## A crystal with the wanted Debye temperature among crystals of four elements

Goal: find a crystal among 11 crystals of four elements with a Debye temperature of 669.75 K ± 10.00 K. Each candidate gets its own PET-OMat-S run in UPET 0.3.1. We already have the volume per atom for all candidates from earlier calculations:

```
candidate   structure  volume per atom (Å³)
Ca2TiCoO6      P4/mmm                 11.06
NaZn2AlTe4      I-42m                 32.26
LuV2BiO8          I-4                 12.36
Ga3InSbN3        Pmm2                 16.01
Li4Ag2BiSb      P-4m2                 19.23
LuInCuAu        F-43m                 19.12
SrTiCuH6        F-43m                 11.74
Ta2NbCr3N6       P31m                 12.01
Mn2GaCo4Si     P4/mmm                 11.43
NiAuPdSn         P3m1                 18.62
GaBAsP           Pmm2                 17.15
```

Guide for the choice: in earlier results for crystals of four elements, those with a larger volume per atom mostly have a lower Debye temperature.

Candidate 1 is NiAuPdSn, with a Debye temperature of 158.09 K. Too low. Going to a smaller volume per atom, I picked Ca2TiCoO6 (11.06 Å³), which gives 673.56 K. That matches the target of 669.75 K, and the search is done after two runs.